Among 11 crystals that contain magnesium, one with an isotopically pure lattice thermal conductivity at 300 K of 9 W/(m K) within 1 W/(m K) is sought. The calculations use PET-OMAD-S in UPET, one candidate at a time. Listed here is Debye temperature for the candidates, as found in earlier calculations.

| candidate | elastic Debye temperature (K) |
|---|---|
| MgTe2 (Pa-3) | 227.09 |
| Ca2MgTe3 (P-3m1) | 259.27 |
| MgHg2S3 (I-4m2) | 187.38 |
| SrMg2As2 (P-3m1) | 342.00 |
| MgAl2GeN4 (I-4) | 750.36 |
| MgZn2Te3 (P3m1) | 203.67 |
| MgZn2S3 (P3m1) | 336.47 |
| MgSnB2O6 (R-3) | 684.58 |
| CaMg2As2 (P-3m1) | 374.11 |
| Mg3ZnGe2O8 (R-3m) | 670.81 |
| MgAg2SnSe4 (I-42m) | 184.07 |

Guiding the choice is a rule from earlier results for crystals that contain magnesium: a higher Debye temperature mostly comes with a higher isotopically pure lattice thermal conductivity at 300 K.

1. For the first candidate, MgHg2S3, the isotopically pure lattice thermal conductivity at 300 K comes out at 1 W/(m K).
2. Since the result is too low, Ca2MgTe3 is chosen next for its higher Debye temperature of 259.27 K, and it gives 4 W/(m K).
3. Joining the last two results by a straight line gives a Debye temperature of about 379.09 K. CaMg2As2, with 374.11 K, is nearest among those left and yields 5 W/(m K).
4. The value lies below the target. A candidate with a higher Debye temperature is needed. Mg3ZnGe2O8, at 670.81 K, gives 17 W/(m K).

With four runs completed, the search comes to an end without finding the wanted crystal. Both the results and the rule behind the search point to a Debye temperature between 374.11 K and 670.81 K. Among the candidates not yet computed, none has a value in that interval. The best result remains CaMg2As2's, with 5 W/(m K).